### Looking through crystals that contain nitrogen for the effective electron mass we are after

We have 10 crystals that contain nitrogen. We want one with an effective electron mass of 0.24 mₑ, give or take 0.01 mₑ. Each candidate is calculated separately with PBE in GPAW 26.7.0.

First, the known values. Earlier calculations give each candidate's band gap, as listed here.

```
candidate	structure	band gap (eV)
SiGeSnN4	Pm	1.51
Li3N	P6_3/mmc	1.24
HfNF	Pmn2_1	2.75
Al2PN	Pmc2_1	0.56
Ge5SnN8	Pm	1.26
Sc3In2N5	Immm	1.16
ScInN2	C2	1.18
AlIn3N4	Cmmm	0.33
HfGeN2O	Cm	2.31
Si9Ge3N16	P1	3.67
```

For crystals that contain nitrogen, a larger band gap mostly goes with a larger effective electron mass. That is what earlier results show. So it guides which candidate we pick. We calculate AlIn3N4 first and get 0.11 mₑ. The result is too low, so the next band gap should be larger. Sc3In2N5 has 1.16 eV. It gives 0.48 mₑ. Use the last two results for a linear estimate. It gives a band gap near 0.62 eV. The best match left is Al2PN, at 0.56 eV, which gives 0.24 mₑ. This is close enough to 0.24 mₑ. So this crystal is the one we wanted.